Among 13 point defects in crystals that contain aluminium, a crystal with a substitution energy within 0.20 eV of 4.58 eV is sought. Each candidate is calculated in turn with SevenNet-l3i5, using SevenNet 0.13.0.

Earlier calculations give the distance to the site's neighbours for every candidate, as shown in the following table.

| candidate | crystal structure | defect | mean distance to neighbours (Å) |
|---|---|---|---|
| MgAl2O4 | R3m | N-doped, cell of 28 atoms | 2.018 |
| ScAlBi2O6 | R-3 | Sn-doped, cell of 40 atoms | 2.310 |
| AlCu | C2/m | Ga-doped, cell of 30 atoms | 2.747 |
| TaAl3 | I4/mmm | Pb-doped, cell of 36 atoms | 2.913 |
| AlNi | R-3m | Pd-doped, +1.6% biaxial strain in the (0001) plane, cell of 32 atoms | 2.686 |
| AlGa2As3 | I-4m2 | Ni-doped, cell of 30 atoms | 2.333 |
| AlGaInAs3 | P3m1 | Si-doped, cell of 24 atoms | 2.406 |
| TiAl3 | C2/m | Mn-doped, cell of 24 atoms | 2.759 |
| Al2Ga4As3P3 | Pm | Si-doped, cell of 24 atoms | 2.429 |
| TiAl2O5 | Cmcm | S-doped, cell of 48 atoms | 2.261 |
| Ti4NbAl2C3 | R3m | P-doped, cell of 40 atoms | 2.353 |
| Al6Sb2As3P | Cm | Te-doped, cell of 36 atoms | 2.737 |
| AlGaSbAs | Pmm2 | Te-doped, −3% biaxial strain in the (001) plane, cell of 32 atoms | 2.707 |

The choice is guided by earlier results for point defects in crystals that contain aluminium, in which a larger distance to the site's neighbours mostly coincides with a lower substitution energy. The search begins with Ga-doped AlCu. Its substitution energy is 0.16 eV. This lies below the target. With its smaller distance to the site's neighbours of 2.261 Å, S-doped TiAl2O5 is calculated next and gives 4.51 eV. With a result inside the tolerance, this is the crystal sought, found after two runs.